Which of 12 crystals that contain tin has a mean nearest-neighbour distance of 2.1597 Å, within 0.0400 Å? The mean nearest-neighbour distance is calculated for one candidate at a time with PBE in the unnamed code.

The candidates and their known mean atomic mass are as follows:

```
candidate    structure  mean atomic mass (u)
CaZr2SnSe6      P4/mmm                 81.51
Zr3TiAl3Sn          Pm                 65.15
MgZnSnO4        Pmc2_1                 38.91
HfSn3S8           R-3m                 65.92
Zr2Si3Sn2C3        R3m                 54.02
SiGe3Sn4            Cm                 90.10
AlCu6Sn           Pmm2                 65.87
Ag6SnBi           Pmm2                121.86
Ba4MgCdSn2        R-3m                115.43
SnSe         rock salt                 98.84
Ge3Sn3N8           P-6                 49.01
GeSn            P2_1/m                 95.67
```

The choice is guided by a trend seen in earlier results for crystals that contain tin: those with a higher mean atomic mass mostly show a larger mean nearest-neighbour distance.

The first candidate is Zr3TiAl3Sn, with a mean nearest-neighbour distance of 2.9163 Å.

Too high, so MgZnSnO4 is tried next, with a lower mean atomic mass of 38.91 u. Its result is 1.9794 Å.

A linear estimate places the target at a mean atomic mass of about 43.96 u. The nearest candidate still available is Ge3Sn3N8, with 49.01 u, and its result is 1.9150 Å.

The result for Ge3Sn3N8 does not follow the rule of thumb and lies further from the target. Other factors besides the mean atomic mass play a part, and the search goes on. To bring the value up, a crystal with a higher mean atomic mass is chosen: Zr2Si3Sn2C3, at 54.02 u. It gives 2.1390 Å.

Since the value is within the tolerance, this crystal is the answer, and no further crystals need to be checked.